Using GPAW with PBE, we vary the pressure for Ge6Te3Se2S (C2/m) until its lattice parameter b comes to 12.0980 Å, within 0.0200 Å. We can run the calculation at 0, 1.5, 3 and 6 GPa, but not at any other setting.

The search begins at 0 GPa, which gives 12.2934 Å.
So far the result is too high. It is known that pressure usually shortens the lattice parameters. This points to 3 GPa as the next setting, which yields 12.0983 Å.
That meets the target of 12.0980 Å within the tolerance. The search ends after two runs.